# Finding the pressure that gives K2Te (antifluorite) the wanted minimum direct gap

At which pressure does the minimum direct gap of K2Te (antifluorite) reach 3.09 eV, within 0.03 eV? I ran r2SCAN calculations in VASP to find out. Calculations were possible at 0, 1, 2, 3 and 4 GPa, and at no other settings.

Starting point 0 GPa, result 2.64 eV. The value from the first run is too low, and that run used the end setting of the range. So the only settings worth trying are on the opposite side. With 1 GPa the result is 2.81 eV. The last two runs, joined by a straight line, hit the target at roughly 2.6 GPa. 3 GPa is the nearest setting I can use, and it gives 3.07 eV. This one is inside the tolerance, and the search ends with three runs.